## Searching among films with (0001) faces that contain oxygen for a wanted surface energy

Among 11 films with (0001) faces that contain oxygen, I searched for the one whose surface energy is 0.92 J/m², with a tolerance of 0.04 J/m². I calculated the surface energy for each candidate in turn using SevenNet-0 in SevenNet 0.13.0. I started from earlier calculations of the mean nearest-neighbour distance, which I collected for all candidates in this table:

| candidate | crystal structure | film | mean nearest-neighbour distance (Å) |
|---|---|---|---|
| La2O3(0001) | P-3m1 | 12.1 Å | 2.43 |
| LiTaO3(0001) | R-3 | 14.5 Å | 1.96 |
| Y2O3(0001) | R-3c | 7.6 Å | 2.18 |
| MgSiO3(0001) | R-3 | 9.1 Å | 1.82 |
| LaOF(0001) | R-3m | 6.7 Å | 2.44 |
| Ti2O3(0001) | R-3c | 6.9 Å | 1.94 |
| GeO2(0001) | P3_221 | 5.8 Å | 1.71 |
| Ga3NO3(0001) | P6_3/m | 4.7 Å | 1.81 |
| AlGaO3(0001) | R-3 | 13.3 Å | 1.88 |
| Al2O3(0001) | R-3c | 6.5 Å | 1.79 |
| Ti3Zn2O8(0001) | R-3m | 4.7 Å | 1.93 |

My choice was guided by a trend in earlier results for films with (0001) faces that contain oxygen: those with a larger mean nearest-neighbour distance mostly have a lower surface energy.

For Ga3NO3(0001), the first candidate, I got a surface energy of 1.08 J/m².

Because the result was too high, I looked for a larger mean nearest-neighbour distance and chose Ti3Zn2O8(0001) at 1.93 Å. I got 0.34 J/m².

A linear estimate from the last two results pointed to a mean nearest-neighbour distance of about 1.84 Å. I picked MgSiO3(0001), with 1.82 Å, as the closest remaining crystal and obtained 0.98 J/m².

The value was too high. I therefore picked AlGaO3(0001), with a larger mean nearest-neighbour distance of 1.88 Å, and got 0.90 J/m².

That meets the target of 0.92 J/m² within the tolerance, so this is the crystal I wanted, found after four runs.